### Finding the pressure at which AlAs (zinc blende) reaches a given mean nearest-neighbour distance

Using MACE-MPA-0 in MACE 0.3.16, we search for the pressure at which the mean nearest-neighbour distance of AlAs (zinc blende) lies within 0.003 Å of 2.475 Å. Runs are available only at 0, 2, 4 and 8 GPa, and no intermediate settings may be used.

A first calculation at 4 GPa yields 2.441 Å. So far the value is too low. Since pressure usually brings the atoms closer together, the next setting should lie on the side that corrects this, and we therefore try 0 GPa, which gives 2.476 Å. That is close enough to 2.475 Å to meet the tolerance, and the search is therefore finished. To hit 2.475 Å exactly, interpolation between the runs suggests a setting of about 0.11 GPa.